Target: band gap of AlGa3Sb4 (P3m1) at 1.83 eV ± 0.02 eV. Variable: pressure. Method r2SCAN0, program VASP 6.6.1. Input structures: relaxed with PBE. Runs are available only at 0, 2, 4 and 6 GPa.

Run 1, at 0 GPa: 1.50 eV. Result of the first run is below the target. That run already sat at the limit of the range, so the search can only move one way. 4 GPa gives 1.82 eV. This is within the tolerance around the target of 1.83 eV, so the search ends here after two runs.